The share of P replaced by Sb is sought at which In2AsP (R3m) has a lattice parameter a of 4.346 Å, to within 0.010 Å. The lattice parameter a is calculated with PET-OMAD-S using UPET 0.3.1. Calculations are available only at the following settings: 0, 25, 50, 75 and 100 %.

The search starts at 75 %, with a result of 4.402 Å.

The value is too high. One run does not indicate the direction, so a second run follows at 25 %, giving 4.289 Å.

From a straight line through the two latest runs, the target lies at about 50 %. The nearest setting available is 50 %. It gives 4.344 Å.

The deviation from the target is within the tolerance. The search therefore ends.

The runs described above are given in the table below in chronological order.

\begin{tabular}{lr}
\hline
share replaced (\%) & a (Å) \\
\hline
75 & 4.402 \\
25 & 4.289 \\
50 & 4.344 \\
\hline
\end{tabular}